Finding among crystals that contain tellurium a crystal with a given minimum direct gap

The aim is to find, among 10 crystals that contain tellurium, a crystal with a minimum direct gap of 0.23 eV, accepted within 0.04 eV. Each candidate is calculated separately with LAK, using VASP 6.6.1. Before these calculations, the structures had been relaxed with a different method, r2SCAN+D3(BJ). The search is guided by the mean atomic mass, which is known for each candidate and listed here.

```
candidate     structure  mean atomic mass (u)
BiSb3Te3Se3         R3m                119.40
GaTe           P6_3/mmc                 98.66
MoTe4Br             P-1                114.38
ScSbTe2Se           R3m                100.18
BiSbTe2Se            Cm                132.98
Sb4Te4SeS            Cm                110.85
Sc2Sb2Te3Se3         Pm                 95.31
WMoTe2Se2         P-6m2                115.49
Sb4Te5Se           C2/m                120.40
BiSbTe2Se           R3m                132.98
```

Earlier results for crystals that contain tellurium show that those with a higher mean atomic mass mostly have a smaller minimum direct gap. The next candidate is chosen with this in mind.

The first crystal to be calculated is Sb4Te5Se, and the result is 0.18 eV.

To bring the value up, the next candidate should have a lower mean atomic mass. The choice is BiSb3Te3Se3, at 119.40 u, which gives 0.21 eV.

With this result inside the tolerance, the crystal is identified, and the workflow stops after two runs.